**Locating, among crystals of four elements, a crystal of given net spin moment per atom**

The question here is which of 10 crystals of four elements has a net spin moment per atom of 0.328 μB, to within 0.050 μB. I calculated the net spin moment per atom of the candidates one after another with r2SCAN, using VASP 6.6.1. All calculations start from structures that I relaxed previously with PBEsol. From earlier calculations, I compiled the density of states near the Fermi level of all candidates, as listed below.

| candidate | DOS within 0.2 eV of the Fermi level (states/eV per atom) |
|---|---|
| TaFePb2O6 (P4/mmm) | 0.10 |
| BaMn2SnO6 (P4/mmm) | 0.21 |
| VCuTeO (P4/nmm) | 0.35 |
| Mg2CdCuO4 (Pm) | 0.25 |
| Fe3NiPtIr (P4mm) | 0.90 |
| FeSbTe2S2 (P-6m2) | 0.57 |
| MnFeCo3Pt3 (P4mm) | 0.78 |
| MnCoTeSe (P3m1) | 0.43 |
| MnCrAsP (P3m1) | 0.49 |
| LaCoCuGe2 (I-4m2) | 0.40 |

The choice of candidates was guided by earlier results for crystals of four elements, in which a higher density of states near the Fermi level was mostly accompanied by a larger net spin moment per atom.

I started the search with Mg2CdCuO4, whose net spin moment per atom came out as 0.125 μB. This is too low, so I turned to a crystal with a higher density of states near the Fermi level: LaCoCuGe2, whose density of states near the Fermi level is 0.40 states/eV per atom. It gave 0.340 μB. The crystal thus meets the criterion, and the search was complete after two runs.